Worked example: a target minimum direct gap among crystals that contain lithium

Exercise: which of 9 crystals that contain lithium has a minimum direct gap of 4.213 eV, within 0.200 eV? The minimum direct gap is calculated with r2SCAN0 in VASP, one candidate at a time. The geometries come from an earlier relaxation with another method, PBEsol. For each candidate, the mean atomic mass is given:

| candidate | structure | mean atomic mass (u) |
|---|---|---|
| Li2NbVO6 | Amm2 | 25 |
| NaLi2Sb | Heusler | 40 |
| LiScO2 | Pnma | 21 |
| CaLiGaAs2 | P3m1 | 53 |
| LiGaO2 | Pna2_1 | 27 |
| Li2NbBiO6 | Amm2 | 41 |
| Li2NbSbO6 | Amm2 | 32 |
| Li2TaNbO6 | Amm2 | 38 |
| LiAlO2 | Pna2_1 | 16 |

For crystals that contain lithium, earlier results show that those with a higher mean atomic mass mostly have a smaller minimum direct gap, so the choice follows mean atomic mass.

1. First, Li2NbBiO6. Its minimum direct gap comes out as 2.985 eV.
2. This is too low, so a crystal with a lower mean atomic mass comes next: Li2NbSbO6, with a mean atomic mass of 32 u. It gives 4.277 eV.

This is the one looked for. It agrees with 4.213 eV within the tolerance.